Here the search runs over 10 crystals of four elements. The aim is a formation energy of -1.33 eV/atom, within 0.05 eV/atom, and each candidate is calculated separately with r2SCAN in VASP. The following table gives, for each candidate, the mean nearest-neighbour distance obtained in earlier calculations.

```
candidate,structure,mean nearest-neighbour distance (Å)
HfV2NiSi4,Pm,2.3971
AlWSe2S2,Cmmm,2.3956
MgZnCdS3,P3m1,2.4087
Al3Ga3SbAs5,Cm,2.4684
TiTaNb2N4,P4mm,2.1765
ZnAlAsSe,R3m,2.4313
Lu5YAl2N2,I4/mmm,2.5078
K3NaTe2O6,P-3,2.1446
Cd2Sn2TeS3,Pmmm,2.8333
ScAl2GaO6,P-3m1,1.9008
```

In earlier results for crystals of four elements, the crystals whose mean nearest-neighbour distance is larger mostly have a formation energy that is higher. This trend guides the choice.

For K3NaTe2O6, the first candidate, the calculation gives a formation energy of -1.66 eV/atom. This is too low, so the next candidate should have a larger mean nearest-neighbour distance: AlWSe2S2, with a mean nearest-neighbour distance of 2.3956 Å. It gives -0.55 eV/atom. The two latest results, taken on a straight line, point to a mean nearest-neighbour distance of roughly 2.2192 Å. We choose TiTaNb2N4, whose mean nearest-neighbour distance of 2.1765 Å is the nearest remaining, and obtain -1.34 eV/atom. With this, the crystal that matches the target of -1.33 eV/atom has been found.